Finding the strain along [100] under uniaxial stress that gives BaH2 (Pnma) its target volume per atom

The question for BaH2 (Pnma) is at which strain along [100] under uniaxial stress its volume per atom reaches 18.19 Å³, within 0.03 Å³. We answer it with optB88-vdW calculations in SIESTA 5.4.2. Keep in mind that the calculations can only be done at -2.4, -1.2, 0, +1.2 and +2.4 %.

The first run, at 0 %, gives 18.45 Å³. So far the result is too high. We know that stretching a crystal usually gives it more volume, so that points to -1.2 % as the next setting. It gives 18.33 Å³. A linear estimate from the last two points puts the target near -2.6 %, so we run the closest setting, -2.4 %, and get 18.20 Å³. That is inside the tolerance, so the search stops here after three runs.